### Searching over strain along [001] under uniaxial stress for a target volume per atom in Si2GeSnO8 (P1)

Here we search for one setting. What strain along [001] under uniaxial stress brings the volume per atom of Si2GeSnO8 (P1) to 17.959 Å³? We accept any result within 0.010 Å³. The runs use VASP 6.6.1 with r2SCAN. Keep in mind that we cannot pick any setting we like. Runs exist for -0.75, 0, +0.75 and +1.5 % and nothing else.

We begin with a run at 0 %. It returns 17.765 Å³. Physics tells us that stretching a crystal usually gives it more volume. The value is too low, so we step to +1.5 %. The result is 17.953 Å³. That meets the tolerance. No further runs are needed.